The task is to find the biaxial strain in the (110) plane at which the density of Li6MgF8 (Fm-3m) reaches 2.711 g/cm³, within 0.008 g/cm³. PET-MAD-S 1.6 calculations in UPET provide the answer. The available runs cover -2, -1, 0, +1 and +2 % and no settings in between.

The search begins at +2 %, which gives 2.612 g/cm³.
The current result is too low, and stretching a crystal usually lowers its density. The search therefore tries +1 % next and obtains 2.653 g/cm³.
From the last two runs, a linear estimate gives about -0.4 %. The closest setting is 0 %, and it gives 2.693 g/cm³.
The step helps but does not reach the target. The next run, at -1 %, gives 2.734 g/cm³.
No setting meets the tolerance. The target of 2.711 g/cm³ lies between the results for the neighbouring settings -1 % and 0 %, but neither result comes close enough. The nearer one is 0 %, with 2.693 g/cm³, and a straight line between the two results reaches the target at about -0.4 %.

For reference, the table lists each run described above in order of execution.

```
strain (%)  density (g/cm³)
2                     2.612
1                     2.653
0                     2.693
-1                    2.734
```